## Searching crystals of space group Amm2 for a chosen shear modulus

Here we have 9 crystals of space group Amm2. We want one whose shear modulus is 48.3 GPa, give or take 1.0 GPa. The runs use SevenNet-l3i5+D3(BJ) in SevenNet, one candidate at a time.

The table shows the volume per atom for each candidate. These values come from earlier calculations.

```
candidate     volume per atom (Å³)
In4SbAs2P                   29.335
ScVPb2O6                    13.597
Sr2ZrTiO6                   13.528
Al4SbAs2P                   23.689
RbHf2AlS5O                  22.587
ScTaPb2O6                   13.851
Ga4SbAs2P                   23.407
AlGaB2N4                     8.242
RbK2Ta3B2O12                13.405
```

The volume per atom helps us here. In earlier results for crystals of space group Amm2, crystals with a larger volume per atom mostly had a lower shear modulus. We start with RbK2Ta3B2O12. The result is 61.8 GPa. This is too high. So we pick a crystal with a larger volume per atom: ScTaPb2O6, with 13.851 Å³. It gives 48.2 GPa. This crystal meets the target of 48.3 GPa. The search ends after two runs.